### Searching among crystals of space group R-3c for a given band gap

The search concerns 10 crystals of space group R-3c, and the goal is a band gap of 0.964 eV, within 0.200 eV. With WC in GPAW, the candidates are calculated one at a time. The structures used here are those obtained from a preceding relaxation with PBEsol. As a guide, the known mean atomic mass of each candidate is collected in the table that follows.

```
candidate,mean atomic mass (u)
Ca4PdSe6,67.3
ScBO3,20.8
Ca4PdO6,33.0
LiBiO3,52.8
Fe2O3,31.9
Ga2O3,37.5
Al2O3,20.4
CdGeO3,46.6
LiTaO3,47.2
In2O3,55.5
```

For crystals of space group R-3c, earlier results link a higher mean atomic mass to a smaller band gap in most cases. The choice of the next candidate follows this rule.

Calculated first, ScBO3 has a band gap of 4.234 eV. The result lies above the target. The next candidate therefore has a higher mean atomic mass, namely LiTaO3 at 47.2 u, and gives 3.235 eV. Since the value exceeds the target, the search moves to Ca4PdSe6, whose mean atomic mass of 67.3 u is higher. Its result is 0.170 eV. Being too low, the value points to a lower mean atomic mass. Accordingly, In2O3 (55.5 u) is calculated next, giving 1.099 eV. Here the target of 0.964 eV is met, and the crystal in question has been found after four runs.